The biaxial strain in the (0001) plane is sought at which ThGa2 (P6/mmm) has an in-plane stress of -1.578 GPa (tolerance 0.300 GPa). Runs are done with r2SCAN in the unnamed code. Calculations are restricted to the settings -1.5, -0.75, +0.75 and +1.5 %.

Starting at +1.5 %, the result is 2.623 GPa. The result so far is too high, and more stretching needs more tensile stress. On that basis the search continues with +0.75 %, which returns 1.337 GPa.

By a linear estimate the target lies at about -0.95 %. The nearest setting, -0.75 %, is run next and gives -1.425 GPa. This agrees with the target within tolerance, which ends the search.